The question addressed here is which pressure gives Rb2Te (P6_3/mmc) a minimum direct gap of 2.167 eV, with a tolerance of 0.020 eV. The answer is obtained from vdW-DF-cx calculations in SIESTA 5.4.2. The atomic positions and cell parameters were fixed at the result of a preceding relaxation with LDA. Calculations are available only at the following settings: 0, 1.5, 3, 4.5 and 6 GPa.

The search begins at 0 GPa, where the result is 1.723 eV. With the first run placed at the limit of the range and its value below the target, the choice of direction is fixed. The workflow proceeds to 3 GPa, for which the result is 2.014 eV. On a linear estimate from the last two runs, the target lies near 4.6 GPa. The closest setting available is 4.5 GPa, and the result there is 2.118 eV. Since the previous step moved toward the target without reaching it, the setting is advanced to 6 GPa, where the result is 2.201 eV. Since 4.5 GPa and 6 GPa are neighbours and their results fall on either side of 2.167 eV without meeting the tolerance, no further setting remains to be tried. Of the two, 6 GPa comes closest, with 2.201 eV. Interpolating linearly gives an estimate of about 5.4 GPa.